The aim is to find which of 11 crystals of space group Cm has a band gap of 1.095 eV, within 0.100 eV, calculating one candidate at a time with PBE in Quantum ESPRESSO 7.5. The table gives the known mean atomic mass of every candidate.

| candidate | mean atomic mass (u) |
|---|---|
| Al4SbAsP2 | 45.8 |
| AlB2N3 | 15.1 |
| Si7GeSn2 | 50.7 |
| KAgN2O4 | 29.9 |
| WMo7N8 | 60.5 |
| Ga2B3As2N3 | 36.4 |
| Ga2In4As3P3 | 76.4 |
| MnHg5Te4Se2 | 143.9 |
| LaAlO3 | 42.8 |
| Zn3BeO4 | 33.6 |
| ZnGa2Cd2GeO8 | 45.0 |

For crystals of space group Cm, earlier results indicate that band gap mostly falls where mean atomic mass is higher. The search uses this to pick candidates. A first calculation on LaAlO3 yields 3.012 eV. Since the result is above the target, Ga2In4As3P3 is chosen next for its higher mean atomic mass of 76.4 u. Its result is 0.000 eV. Joining the last two results by a straight line gives a mean atomic mass of about 64.2 u. WMo7N8, with 60.5 u, is nearest among those left and yields 0.000 eV. The value lies below the target. A candidate with a lower mean atomic mass is needed. ZnGa2Cd2GeO8, at 45.0 u, gives 0.606 eV. After four runs, the search has not found the wanted crystal. The results so far, together with the rule that guided the search, place its mean atomic mass between 42.8 u and 45.0 u, yet none of the untried candidates falls in that range. The closest result came from ZnGa2Cd2GeO8, with 0.606 eV.